We ask which of 8 crystals of four elements has a minimum direct gap of 2.9 eV, within 0.1 eV. We compute the minimum direct gap for one candidate at a time with r2SCAN0 in VASP 6.6.1. We used structures relaxed previously with HSE06.

The mean atomic mass is already known for every candidate, as listed below.

```json
[
  {"candidate": "InB4Sb4P", "structure": "I-4", "mean atomic mass (u)": 67.6},
  {"candidate": "LuYAl2O6", "structure": "P4/mmm", "mean atomic mass (u)": 41.4},
  {"candidate": "Ba2HfTiO6", "structure": "P4mm", "mean atomic mass (u)": 59.7},
  {"candidate": "LaLuAl2O6", "structure": "P4/mmm", "mean atomic mass (u)": 46.4},
  {"candidate": "AlGaCu2Se4", "structure": "I-4", "mean atomic mass (u)": 67.5},
  {"candidate": "Zn3Hg2Se4S", "structure": "R3m", "mean atomic mass (u)": 94.5},
  {"candidate": "BaCaSnO4", "structure": "Cmc2_1", "mean atomic mass (u)": 51.4},
  {"candidate": "Ba2ZrTiO6", "structure": "P4mm", "mean atomic mass (u)": 51.0}
]
```

The choice of candidates follows a trend in earlier results for crystals of four elements. There, a higher mean atomic mass mostly comes with a smaller minimum direct gap. Our first candidate, Ba2HfTiO6, yields 5.2 eV. The result is too high. We therefore pick a crystal with a higher mean atomic mass: Zn3Hg2Se4S, at 94.5 u. It gives 1.8 eV. The result is too low. We therefore pick a crystal with a lower mean atomic mass: InB4Sb4P, at 67.6 u. It gives 2.5 eV. This falls short of the target. The next candidate has a lower mean atomic mass. We choose AlGaCu2Se4, with 67.5 u, which yields 2.7 eV. The search ends without a match. The results so far and the search rule place the wanted crystal at a mean atomic mass between 59.7 u and 67.5 u. No untried candidate has a mean atomic mass in that range. The closest result was that of AlGaCu2Se4, at 2.7 eV.